The task is to find, among 10 films with (110) faces that contain carbon, one with a surface energy of 1.48 J/m² within 0.04 J/m². The surface energy is calculated with PBE in GPAW, candidate by candidate.

For each candidate, the mean nearest-neighbour distance from earlier calculations is listed below.

```json
[
  {"candidate": "YIrC2(110)", "crystal structure": "Amm2", "film": "8.5 Å", "mean nearest-neighbour distance (Å)": 1.82},
  {"candidate": "Ta3NbC4(110)", "crystal structure": "P4/mmm", "film": "11.2 Å", "mean nearest-neighbour distance (Å)": 2.18},
  {"candidate": "TiTaNbC3(110)", "crystal structure": "I4mm", "film": "6.7 Å", "mean nearest-neighbour distance (Å)": 2.14},
  {"candidate": "Hf2TaNbC4(110)", "crystal structure": "P4/mmm", "film": "9.1 Å", "mean nearest-neighbour distance (Å)": 2.20},
  {"candidate": "ZrHfC2(110)", "crystal structure": "P4/mmm", "film": "7.0 Å", "mean nearest-neighbour distance (Å)": 2.28},
  {"candidate": "HfNbCN(110)", "crystal structure": "P4/mmm", "film": "4.5 Å", "mean nearest-neighbour distance (Å)": 2.16},
  {"candidate": "LaC2(110)", "crystal structure": "I4/mmm", "film": "11.2 Å", "mean nearest-neighbour distance (Å)": 1.74},
  {"candidate": "SrC2(110)", "crystal structure": "I4/mmm", "film": "14.6 Å", "mean nearest-neighbour distance (Å)": 1.77},
  {"candidate": "Sc2BC2(110)", "crystal structure": "I4/mmm", "film": "9.4 Å", "mean nearest-neighbour distance (Å)": 1.77},
  {"candidate": "GeSiC2(110)", "crystal structure": "P4/mmm", "film": "4.2 Å", "mean nearest-neighbour distance (Å)": 2.04}
]
```

For films with (110) faces that contain carbon, earlier results link a larger mean nearest-neighbour distance mostly to a higher surface energy. The next candidate is chosen accordingly. Starting with Sc2BC2(110), we obtain a surface energy of 1.16 J/m². Below target. The next candidate, YIrC2(110), has a larger mean nearest-neighbour distance of 1.82 Å and gives 1.22 J/m². Linear estimate from the last two results: mean nearest-neighbour distance about 2.04 Å. Nearest remaining: GeSiC2(110), with 2.04 Å, giving 0.90 J/m². The result for GeSiC2(110) runs against the rule of thumb, showing that mean nearest-neighbour distance is not the only factor. We continue. Since the value is too low, we pick ZrHfC2(110), whose mean nearest-neighbour distance is larger at 2.28 Å. The result is 1.70 J/m². A straight line through the last two results meets the target at a mean nearest-neighbour distance of about 2.21 Å, so we calculate Hf2TaNbC4(110), the nearest remaining at 2.20 Å, and get 1.47 J/m². This crystal fits the target within tolerance, so the search stops here.